The volume per atom of SrO (rock salt) is to reach 23.5 Å³, within 0.5 Å³, by choice of the share of O replaced by S. Runs use PBE in GPAW 26.7.0. The settings open to calculation are 0, 25, 50, 75 and 100 %, and no others.

First run at 25 %: 20.7 Å³.

This is too low, and one run does not show which way to go. A second run at 50 % gives 23.4 Å³.

The result is within the tolerance, and the search stops.